### Finding the share of O replaced by P that gives MoO3 (sheet) a desired distance to the site's neighbours

The question addressed here is at which share of O replaced by P the distance to the site's neighbours of MoO3 (sheet) reaches 1.7084 Å, within 0.0300 Å, and it is answered by SevenNet-0 calculations in SevenNet 0.13.0. Calculations are available only at 0, 4.17, 8.33 and 16.67 %, so the answer can be given only in terms of these settings.

The first run, at 8.33 %, gives 2.1542 Å. This is too high, and a single run does not show in which direction the setting should move, so a second run is made at 16.67 %, giving 2.2311 Å. Since the step went in the wrong direction, a run on the opposite side, at 4.17 %, follows. It gives 2.1494 Å. The last step went in the right direction but not far enough, so the next run is made further on, at 0 %, giving 1.6993 Å. The result is thus within the tolerance, which concludes the search after four runs.